For ScInN2 (R-3m), the strain along [1-100] under uniaxial stress giving a maximum zone-centre phonon frequency without LO shift of 562 cm⁻¹ within 1 cm⁻¹ is sought by calculation (PBE, VASP). The calculations can be done at -1.2, 0, +1.2 and +2.4 % and at no other settings.

First run at 0 %: 564 cm⁻¹. Too high. One run does not show which way to go, so a second run at +1.2 %: 559 cm⁻¹. Search ended without a match. The results for 0 % and +1.2 %, which are neighbouring settings, lie on either side of 562 cm⁻¹, both outside tolerance. 0 % is closest at 564 cm⁻¹. Interpolated setting for the target: about +0.5 %.